Here we search 11 crystals of four elements for an elastic constant C13 of 40.59 GPa, allowing 4.00 GPa. The calculations use LDA in the unnamed plane-wave code and treat one candidate at a time.

For reference, we list the mean nearest-neighbour distance of each candidate. These values come from earlier calculations.

| candidate | mean nearest-neighbour distance (Å) |
|---|---|
| LaScAl2O6 (P4/mmm) | 1.9617 |
| Y2ScGaN4 (R-3m) | 2.2561 |
| Sr2TiNbO6 (P4/mmm) | 2.1165 |
| ScAl2BiO6 (P4/mmm) | 1.9588 |
| Ag2GePbO4 (P-3m1) | 2.0681 |
| TiRuPb2O6 (P4/mmm) | 2.0903 |
| Zn6TeSe3S2 (P3m1) | 2.3693 |
| LaNbSi2O8 (I-4m2) | 1.7297 |
| Rb2TaNbO6 (P4/mmm) | 2.1601 |
| SrNbSbS6 (P312) | 2.4857 |
| Sc2CdSnO6 (P-6m2) | 2.0251 |

For crystals of four elements, earlier results suggest a simple trend: the mean nearest-neighbour distance and the elastic constant C13 tend to move in opposite directions, so a larger mean nearest-neighbour distance mostly means a lower elastic constant C13. We let this trend guide the search.

Our starting candidate is LaNbSi2O8. Its elastic constant C13 turns out to be 131.67 GPa. This is too high, so we turn to a crystal with a larger mean nearest-neighbour distance: Y2ScGaN4, whose mean nearest-neighbour distance is 2.2561 Å. It gives 107.75 GPa. Since the value is too high, the next candidate should have a larger mean nearest-neighbour distance. We take SrNbSbS6, with 2.4857 Å, which gives 33.67 GPa. This is too low, so we turn to a crystal with a smaller mean nearest-neighbour distance: Zn6TeSe3S2, whose mean nearest-neighbour distance is 2.3693 Å. It gives 42.16 GPa. This crystal is the one we were looking for, so the search ends here.